# Search among crystals that contain barium for a given volume per atom

For 9 crystals that contain barium, the aim is to find one with a volume per atom of 20.2 Å³ (tolerance 0.5 Å³). The volume per atom was obtained one candidate at a time, using PBEsol in VASP. Values of mean atomic mass are known in advance for all candidates and are shown below.

```
candidate      structure  mean atomic mass (u)
BaSrTiMnO6          Pmmm                 42.37
BaNaTiBiO6         F-43m                 51.32
Ba4HfSnPb2O12     P4/mmm                 72.65
BaGa2As2          P2_1/c                 85.32
Ba2TiTaO6         P4/mmm                 59.95
BaNiPdAs2           P2/m                 90.46
BaHfMnWO6          F-43m                 65.06
BaInBi          P6_3/mmc                153.71
Ba2TaBiS6          Fm-3m                 85.70
```

For crystals that contain barium, earlier results show that a higher mean atomic mass mostly goes with a larger volume per atom. This was used to guide the choice. The first candidate is BaInBi, for which a volume per atom of 36.2 Å³ is obtained. As the result is above the target, BaNiPdAs2 was chosen next for its lower mean atomic mass (90.46 u). This gives 20.5 Å³. This crystal is thus the one that was sought, found after two runs.